The share of Sc replaced by Al at which YSc4N5 (I4/m) reaches a desired mean nearest-neighbour distance

This search asks which share of Sc replaced by Al gives YSc4N5 (I4/m) a mean nearest-neighbour distance of 2.0149 Å, to within 0.0100 Å. Each step is a PBEsol calculation in VASP. Only the settings 0, 25, 50, 75 and 100 % are available for calculation.

A first calculation at 100 % yields 1.9807 Å. No setting lies past the first one, and that first run gives a value that is too low. The search therefore turns to the remaining side and tries 75 %, which produces 2.0178 Å. The value falls inside the tolerance around the target, which ends the search after two runs.